**Identification of a crystal with the required elastic constant C12 among crystals with the fcc structure**

From 11 crystals with the fcc structure, a crystal with an elastic constant C12 of 221 GPa, within 4 GPa, is to be found. Candidates are calculated singly with MACE-MPA-0 in MACE.

From previous calculations, the mean nearest-neighbour distance is available for each candidate. These values are given below.

```
candidate	mean nearest-neighbour distance (Å)
Ca	3.921
Sb	3.373
Sc	3.270
Y	3.579
Ti	2.908
Au	2.946
Hf	3.156
In	3.376
Ru	2.708
Zn	2.770
Ga	2.984
```

Earlier results for crystals with the fcc structure show that those with a larger mean nearest-neighbour distance mostly have a lower elastic constant C12. This is used to guide the choice of candidates.

1. For Au, the first candidate, the elastic constant C12 comes out as 127 GPa.
2. Since the value is too low, Zn is calculated next for its smaller mean nearest-neighbour distance of 2.770 Å. The result is 47 GPa.
3. Contrary to the rule of thumb, Zn lies further from the target, which shows that the mean nearest-neighbour distance alone does not decide. The search goes on. Since the value is too low, Ru is calculated next for its smaller mean nearest-neighbour distance of 2.708 Å. The result is 221 GPa.

The search among the crystals ends here, since this one fulfils the condition.